13 crystals of two elements. Looking for a transverse speed of sound of 3.749 km/s (within 0.080 km/s). One calculation per candidate, PET-OMat-S in UPET. Known from earlier runs: the mean nearest-neighbour distance of each candidate. See the table.

```
candidate     structure  mean nearest-neighbour distance (Å)
RuP2               Pnnm                                2.288
SiSn        zinc blende                                2.629
Mg2Sn      antifluorite                                2.947
V8Pt             I4/mmm                                2.561
Mn3Fe2           I4/mmm                                2.425
MnSb4              C2/m                                2.603
SiGe          NiAs type                                2.650
Sr7Mg             P-6m2                                4.091
Zr7V              P-6m2                                3.048
Ni7Sb             Fm-3m                                2.558
Fe3Pd             P-6m2                                2.437
Ag2Mo              Immm                                2.703
AlNi               R-3m                                2.504
```

We pick using a trend seen before in crystals of two elements. Those with a larger mean nearest-neighbour distance mostly have a lower transverse speed of sound. The trend is not assumed beyond crystals of two elements.

Began with MnSb4, which gives 2.133 km/s.

Too low a result points to a smaller mean nearest-neighbour distance, and RuP2, at 2.288 Å, is calculated next, yielding 4.693 km/s.

Linear estimate: mean nearest-neighbour distance near 2.404 Å. Nearest remaining candidate is Mn3Fe2, at 2.425 Å. Got 2.929 km/s.

Result: none. Wanted a crystal with a mean nearest-neighbour distance between 2.288 Å and 2.425 Å. This follows from the results so far and the rule that guided the search. No remaining candidate has a value there. Mn3Fe2 was nearest, at 2.929 km/s.